### Screening crystals that contain magnesium for a specified longitudinal speed of sound

Problem: 12 crystals that contain magnesium are candidates for a longitudinal speed of sound of 4.152 km/s, within 0.090 km/s. We calculate them one by one with PBEsol in VASP.

Each candidate's mean atomic mass is available from the start:

| candidate | mean atomic mass (u) |
|---|---|
| CsMg4As2P (P4/mmm) | 51.4 |
| MgZn2S3 (P3m1) | 41.9 |
| MgHfO3 (R-3) | 50.2 |
| MgZn2CdSe2S2 (P2) | 61.2 |
| Mg2NiAgSb2 (P-4m2) | 76.4 |
| Mg4ZnO5 (I4/mmm) | 24.3 |
| MgSnN2 (P3m1) | 42.8 |
| MgSc4ZnSe8 (F-43m) | 64.4 |
| Mg3CdTe3Se (Pmm2) | 80.9 |
| MgS (wurtzite) | 28.2 |
| K2MgH2F2 (I4/mmm) | 20.4 |
| Mg3Se2S (Imm2) | 43.8 |

Earlier results for crystals that contain magnesium show mean atomic mass and longitudinal speed of sound mostly moving in opposite directions: a higher mean atomic mass, a lower longitudinal speed of sound. The next candidate is chosen accordingly.

1. The search begins with Mg3Se2S, giving 4.985 km/s.
2. Since the value is too high, CsMg4As2P follows, its mean atomic mass being higher at 51.4 u. It yields 4.152 km/s.

This is the one looked for. It agrees with 4.152 km/s within the tolerance.